Selecting from elemental crystals by maximum zone-centre phonon frequency without LO shift

This search aimed to find, among 9 elemental crystals, one whose maximum zone-centre phonon frequency without LO shift came within 10.00 cm⁻¹ of 141.58 cm⁻¹. Each candidate was calculated in turn with r2SCAN using VASP.

The mean nearest-neighbour distance of each candidate was already known from earlier calculations and is listed below.

```
candidate	structure	mean nearest-neighbour distance (Å)
Ag	P6_3/mmc	2.900
Au	R-3m	2.892
Y	hcp	3.554
Ir	Fd-3m	2.683
B	R-3m	1.720
Ti	P6/mmm	2.702
Cu	P6_3/mmc	2.526
S	P3_121	2.062
Rh	hcp	2.679
```

Among elemental crystals, earlier results had shown that a larger mean nearest-neighbour distance was mostly accompanied by a lower maximum zone-centre phonon frequency without LO shift. I used this to choose the next candidate.

For the first candidate, Rh, the calculation gave a maximum zone-centre phonon frequency without LO shift of 245.39 cm⁻¹.

The value exceeded the target, and Au (R-3m), whose mean nearest-neighbour distance of 2.892 Å was larger, was calculated next. It gave 117.09 cm⁻¹.

The result was too low. A candidate with a smaller mean nearest-neighbour distance was therefore chosen, Ti at 2.702 Å, and it gave 234.84 cm⁻¹.

The closest value obtained was 117.09 cm⁻¹, for Au (R-3m). The results up to that point, read together with the rule used to choose candidates, indicated that the wanted crystal would have a mean nearest-neighbour distance between 2.702 Å and 2.892 Å. Because no remaining candidate had a mean nearest-neighbour distance within that range, the search was concluded after three runs without a match.